Setting the lattice parameter b of Ge3Te2Se (C2/m) through adjustment of the pressure

This section determines, by PBEsol calculations in GPAW 26.7.0, the pressure that brings the lattice parameter b of Ge3Te2Se (C2/m) to 12.0369 Å with a tolerance of 0.0100 Å. The available runs are restricted to 0, 1, 2, 3 and 4 GPa.

At 0 GPa, the starting point, the result is 12.2738 Å. It is known that pressure usually shortens the lattice parameters. With the present value too high, the search therefore moves to 1 GPa, which returns 12.2082 Å. The last two points, joined by a straight line, meet the target at around 3.6 GPa. Taking the nearest available setting, 4 GPa, the result is 12.0339 Å. The search therefore stops at 4 GPa, where the value of 12.0339 Å meets the target of 12.0369 Å. In all, three runs were needed.